### Screening films with (100) faces for a target work function

To find a crystal among 12 films with (100) faces whose work function equals 4.8 eV within 0.1 eV, we calculated the work function candidate by candidate using PBEsol in CP2K.

Earlier calculations provide the mean nearest-neighbour distance for each candidate, and these values are collected in the following table.

| candidate | crystal structure | film | mean nearest-neighbour distance (Å) |
|---|---|---|---|
| La2InNi2(100) | P4/mbm | 3.8 Å | 2.54 |
| HfNiGe2(100) | Pmn2_1 | 7.8 Å | 2.48 |
| NiCuAgSn(100) | Pmn2_1 | 4.3 Å | 2.52 |
| PtIrGe2(100) | Pmn2_1 | 7.4 Å | 2.46 |
| Al3In(100) | I4/mmm | 4.2 Å | 2.92 |
| ZrTiCoSi2(100) | I-4m2 | 7.6 Å | 2.45 |
| NiPtSi2(100) | Pmn2_1 | 3.5 Å | 2.27 |
| RuO2(100) | rutile | 8.9 Å | 1.92 |
| Pd2SiGe(100) | Pmn2_1 | 5.2 Å | 2.42 |
| NiPdGe2(100) | Pmn2_1 | 5.3 Å | 2.38 |
| GaNiIrBi(100) | Pmn2_1 | 7.8 Å | 2.50 |
| NiIrSi2(100) | Pmn2_1 | 6.9 Å | 2.30 |

Earlier results for films with (100) faces show that those with a larger mean nearest-neighbour distance mostly have a smaller work function, and this trend guided the choice among the candidates.

The search started with GaNiIrBi(100), whose work function comes out as 4.3 eV.

The value falls short of the target, and we therefore selected NiPdGe2(100), whose mean nearest-neighbour distance of 2.38 Å is smaller. Its calculation gives 4.5 eV.

A straight line through the last two results puts the target at a mean nearest-neighbour distance of about 2.20 Å. Of the candidates left, NiPtSi2(100) comes nearest, with 2.27 Å. It gives 4.7 eV.

This candidate is accordingly the crystal in question, which brought the search to an end.